The question was which of 10 crystals of space group Pnnm has a density of 10.341 g/cm³, within 0.200 g/cm³. We calculated the density for one candidate at a time with PET-OMat-S+D3(BJ) in UPET. The table below gives the known mean atomic mass of each candidate.

```
candidate,mean atomic mass (u)
OsSe2,116.1
FeS2,40.0
GaInCu2O4,47.0
RuAs2,83.6
CaBr2,66.6
FeAs2,68.6
RuSe2,86.3
RuS2,55.1
AlH3,7.5
RuSb2,114.9
```

The choice followed earlier results for crystals of space group Pnnm, in which a higher mean atomic mass was mostly accompanied by a higher density.

First calculated was RuS2, with a density of 6.086 g/cm³. This was too low, so a crystal with a higher mean atomic mass came next: RuSb2, whose mean atomic mass is 114.9 u. It gave 9.059 g/cm³. The result fell short of the target, so we went to OsSe2, whose mean atomic mass of 116.1 u is higher. It gave 10.432 g/cm³. It was within the tolerance, so this crystal was the one sought and the search stopped.